**Dependence of the mean nearest-neighbour distance of FeNiO2 (P3m1) on biaxial strain in the (0001) plane**

The aim is the biaxial strain in the (0001) plane that brings the mean nearest-neighbour distance of FeNiO2 (P3m1) to 2.108 Å within 0.002 Å. The calculations use SevenNet-0 in SevenNet. Calculations are available only at -3.6, -2.4, -1.2 and 0 %.

We begin at −1.2 %, which gives 2.134 Å. The value so far is too high. Since stretching a crystal usually moves its atoms apart, the next run used −2.4 %, which gave 2.121 Å.

Drawing a straight line through the last two results gives about −3.6 % for the target. At −3.6 %, the nearest setting available, the result is 2.107 Å. The result meets the target of 2.108 Å within the tolerance, ending the search after three runs.